Searching crystals that contain carbon for a wanted estimated Vickers hardness

Task: which of 15 crystals that contain carbon has an estimated Vickers hardness of 7.34 GPa, within 0.80 GPa? We calculate the estimated Vickers hardness with PET-OMAD-S in UPET, one candidate at a time. We already know the formation energy of every candidate from earlier calculations:

| candidate | formation energy (eV/atom) |
|---|---|
| Si7SnC8 (R3m) | -0.07 |
| Si7GeC8 (P3m1) | -0.18 |
| Si7C3 (R3m) | 0.17 |
| Si8GeC (Imm2) | 0.15 |
| SiGe4SnC6 (Cm) | 0.38 |
| Si7SnC8 (Pm) | -0.08 |
| Si10GeC (Cm) | 0.12 |
| Ge3C (Pmn2_1) | 0.40 |
| Si3Ge3SnC (P3m1) | 0.20 |
| Si13C (R3) | 0.04 |
| Si4Ge4SnC (Imm2) | 0.22 |
| Si3GeC2 (I-4m2) | 0.11 |
| Ge11C3 (Cm) | 0.37 |
| SiC (wurtzite) | -0.27 |
| SiSn8C (Imm2) | 0.36 |

Earlier results for crystals that contain carbon show a pattern. Those with a higher formation energy mostly have a lower estimated Vickers hardness. This guides our choice. For Si10GeC, the first candidate, the estimated Vickers hardness is 8.46 GPa. This is too high. So we pick a crystal with a higher formation energy: Si8GeC, with 0.15 eV/atom. It gives 8.61 GPa. For Si8GeC, the value went the wrong way. The rule of thumb does not hold here. The formation energy is not the only factor. The search goes on. With the result above the target, Si7C3 follows, having a formation energy of 0.17 eV/atom, which is higher. Its result is 9.73 GPa. The rule of thumb fails for Si7C3. Its result moved away from the target. So the formation energy alone does not decide it. We go on. As the value lies above the target, Si3Ge3SnC is selected, having a higher formation energy of 0.20 eV/atom. It gives 7.64 GPa. This is the crystal we were looking for.